Strain along [11-20] under uniaxial stress as a handle on the Fermi velocity of Ru (hcp)

We look for the strain along [11-20] under uniaxial stress that gives Ru (hcp) a Fermi velocity of 6.58 ×10⁵ m/s, within 0.01 ×10⁵ m/s, using r2SCAN calculations in GPAW 26.7.0. For this exercise, the available settings are limited to -1.5, -0.75, 0, +0.75 and +1.5 %.

At 0 %, the first run gives 6.63 ×10⁵ m/s. At this point the result is too high, but one run cannot show the direction. A second run at -0.75 % yields 6.66 ×10⁵ m/s. A straight line through the last two runs reaches the target at about +1.25 %. The nearest available setting is +1.5 %, which gives 6.58 ×10⁵ m/s. The target of 6.58 ×10⁵ m/s is now met within the tolerance, and the search is complete.